This part of the work searches over thickness of a film with (11-20) faces for Ta2CS (R-3m) until its mean nearest-neighbour distance matches 2.234 Å to within 0.001 Å, using PBEsol calculations in the unnamed code. The available settings are 4.9, 8.1, 11.3 and 14.6 Å, and nothing in between can be run.

At 11.3 Å, the starting point, the result is 2.243 Å. Since the value is too high and one run can't show the direction, we checked 4.9 Å as well, which gives 2.223 Å. The target sits between the values at 4.9 Å and 11.3 Å. A run at 8.1 Å, between those two, gives 2.234 Å. This is close enough to the target of 2.234 Å, and we stop after three runs.